So here's the problem: for AlGaO3 (R3c), what biaxial strain in the (0001) plane gives a band gap of 4.6 eV, to within 0.1 eV? We'll work it out with r2SCAN calculations in the unnamed code. The set of possible runs is limited to 0, +1.2, +2.4 and +3.6 %.

Our first setting is 0 %, and it gives 4.8 eV. So the opening run was at the edge of the range, and it gave too high a value. There is no room to go further out, which means every remaining candidate is on one side. We take +2.4 % next and get 4.3 eV. If we draw a straight line through the last two runs, it reaches the target at about +1.0 %. The nearest setting we can use is +1.2 %, and that gives 4.6 eV. This is close enough to the target of 4.6 eV, and we can stop.